Crystals with the Heusler structure that contain mercury screened for a target density of states near the Fermi level

Which of 8 crystals with the Heusler structure that contain mercury has a density of states near the Fermi level of 1.86 states/eV per atom, within 0.06 states/eV per atom? To answer this, the density of states near the Fermi level was calculated for one candidate at a time with PBE in GPAW 26.7.0. Earlier calculations provide the volume per atom of each candidate, as given in the table below.

```
candidate  volume per atom (Å³)
CuHg2Sn                    22.4
Li2MgHg                    18.2
AgAuHg2                    20.3
CdFe2Hg                    16.6
ZrCu2Hg                    16.5
LiMg2Hg                    19.6
CdCo2Hg                    15.5
Mn2CdHg                    17.7
```

For crystals with the Heusler structure that contain mercury, earlier results indicate that the density of states near the Fermi level is mostly lower where the volume per atom is larger. This relation was used to choose candidates.

1. The search opens with Li2MgHg, whose density of states near the Fermi level comes out at 0.34 states/eV per atom.
2. Below target. Next is CdCo2Hg, chosen for its smaller volume per atom (15.5 Å³), with the result 1.88 states/eV per atom.

Hence this crystal is the one being looked for, and no further candidates need to be examined.